We looked for the pressure at which Ag (fcc) has a density of 11.65 g/cm³, to within 0.06 g/cm³, using r2SCAN in the unnamed code. Calculations could be set up at 0, 5, 10, 15 and 20 GPa and at no other settings.

The search began at 0 GPa. The result was 10.36 g/cm³. Because pressure raises the density and the last result was too low, the next setting followed directly: 10 GPa. Its run gave 11.20 g/cm³.

Drawing a straight line through the last two results put the target near 15.4 GPa. The closest setting we could use was 15 GPa. It gave 11.53 g/cm³. The direction was right, but the step fell short. We went further, to 20 GPa, and got 11.83 g/cm³. Neither 15 GPa nor 20 GPa gave a result within the tolerance, although 11.65 g/cm³ lay between their results and no setting exists between them. The nearer one was 15 GPa, at 11.53 g/cm³. Interpolating linearly gave roughly 17.0 GPa for the target.